The task is to find, among 13 crystals of space group P4mm, one with a formation energy of −0.95 eV/atom, to within 0.06 eV/atom. Each candidate needs its own rev-vdW-DF2 calculation in VASP 6.6.1.

We start from known values. The next table gives the mean nearest-neighbour distance of each candidate from earlier work.

| candidate | mean nearest-neighbour distance (Å) |
|---|---|
| ZnGe2O3 | 2.04 |
| Mg2CdGeO4 | 2.07 |
| Fe3Ni3Pt2 | 2.56 |
| MgSn5O6 | 2.18 |
| CdCuPb2O4 | 2.17 |
| CuSn2SbBr8 | 2.78 |
| ZnPb2O3 | 2.19 |
| MgGeO3 | 1.87 |
| Zn2Ge3Sn3O8 | 2.10 |
| Ge4TeSe3 | 2.65 |
| Cr2SeS | 2.33 |
| Zn3CuGe2O6 | 2.03 |
| CoIrSb2O6 | 2.03 |

For crystals of space group P4mm, previous calculations show that mean nearest-neighbour distance and formation energy mostly rise together. A larger mean nearest-neighbour distance thus points to a higher formation energy, and we choose accordingly.

1. You start with Fe3Ni3Pt2, which gives −0.12 eV/atom.
2. Since the value exceeds the target, CdCuPb2O4 comes next, with a smaller mean nearest-neighbour distance of 2.17 Å. It gives −0.97 eV/atom.

The value is close enough to −0.95 eV/atom, so this crystal is the answer.